At what share of Ni replaced by Co does the lattice parameter a of AlNi (R-3m) reach 2.7025 Å, within 0.0030 Å? Calculations with EAM in LAMMPS answer this. Only 0, 6.25, 12.5 and 25 % can be used as settings.

The first run, at 0 %, gives 2.6766 Å. An extreme setting was tried first. The value it gave was too low. Only one direction is left open. With 6.25 %, the value is 2.6905 Å. The next setting comes from a straight line through the last two runs, which gives about 11.6 %. The nearest available choice is 12.5 %. The run there gives 2.7037 Å. The search ends here, after three runs. The result is within the tolerance.